For Mg2ZnO3 (P-3m1), the biaxial strain in the (0001) plane giving a mean nearest-neighbour distance of 2.1482 Å within 0.0020 Å is sought through PBE+D3(BJ) calculations in SIESTA. Runs are available at 0, +1, +2 and +3 % and at no intermediate values.

A first calculation at +2 % returns 2.1356 Å. At this stage the result is too low. It is known that stretching a crystal usually moves its atoms apart. The search therefore moves to +3 %, which yields 2.1468 Å. Agreement with the target of 2.1482 Å is within the tolerance, which concludes the search after two runs.